To find which of 12 crystals that contain zinc reaches a maximum zone-centre phonon frequency without LO shift of 310.86 cm⁻¹, to within 20.00 cm⁻¹, the candidates go through PBE calculations in CP2K 2026.2 one at a time. Earlier calculations give the mean nearest-neighbour distance of each candidate, as listed below.

```
candidate,structure,mean nearest-neighbour distance (Å)
ZnSnAsP,R3m,2.50
ZnS,wurtzite,2.36
ZnGeN2,R3m,1.90
ZnAg3,Cmmm,2.88
Ti2ZnN2,P4mm,2.00
ZnSn2Se3,P-3m1,2.89
Zn2PbSe2S,P-3m1,2.74
ZnCdTeSe,R3m,2.59
ZnSnN2,R3m,2.07
ZrZn3,Fm-3m,2.78
ZnCdTe2,P3m1,2.74
HfZnCu2Se4,I-42m,2.47
```

Earlier results for crystals that contain zinc show that those with a larger mean nearest-neighbour distance mostly have a lower maximum zone-centre phonon frequency without LO shift. This guides the choice of the next candidate.

1. We begin with ZrZn3. Its maximum zone-centre phonon frequency without LO shift comes out as 199.59 cm⁻¹.
2. Since the result is too low, the search turns to ZnCdTeSe, whose mean nearest-neighbour distance is smaller at 2.59 Å. Its result is 210.15 cm⁻¹.
3. The value is below the target, so the next choice is ZnS, with a smaller mean nearest-neighbour distance of 2.36 Å, and it gives 322.56 cm⁻¹.

This crystal meets the target, and the search stops here.